At what share of Ge replaced by Si does GeP (single layer) have a formation energy of -0.1296 eV/atom, within 0.0070 eV/atom? Calculations with PET-OMAD-S in UPET answer this. Of all possible settings, only 0, 16.7, 66.7, 83.3 and 100 % are covered by calculations.

The search begins at 83.3 %, with a result of -0.1026 eV/atom. Since one run cannot show the direction, a second is made at 16.7 % after this high value. It returns -0.0095 eV/atom. Since the result moved the wrong way, 100 %, on the opposite side, is tried next and gives -0.1300 eV/atom. The run at 100 % gives -0.1300 eV/atom, which meets the target. In total three runs were needed. An exact value of -0.1296 eV/atom corresponds, by interpolation, to about 99.8 %.